Target: minimum direct gap of AgGaS2 (I-42d) equal to 2.69 eV, tolerance 0.05 eV. Variable: thickness of a film with (110) faces. Method: PBEsol. Program: GPAW. Runs are available only at the following settings: 4, 6, 8 and 10 Å.

The first run is made at 8 Å and gives 1.79 eV. The value is too low, and the direction of change is not yet known. A second run at 6 Å gives 1.81 eV. The last step went in the right direction but not far enough. The next run is at 4 Å, further on, and gives 2.72 eV. This value lies within the tolerance around the target of 2.69 eV, so the search stops here.